Which biaxial strain in the (0001) plane gives MgO (R-3m) a volume per atom of 9.75 Å³, within 0.01 Å³? Runs with rigid-ion Morse in LAMMPS 22 Jul 2025 settle the question. Calculations are available only at the following settings: 0, +0.5, +1 and +1.5 %.

At 0 %, the first run yields 9.60 Å³. It is known that stretching a crystal usually gives it more volume. As the value is too low, the search moves to +0.5 % and obtains 9.68 Å³.

By a linear estimate, the target lies at about +0.94 %. The next run uses the nearest available setting, +1 %, and gives 9.75 Å³. The value falls inside the tolerance around the target, 9.75 Å³, and the search ends.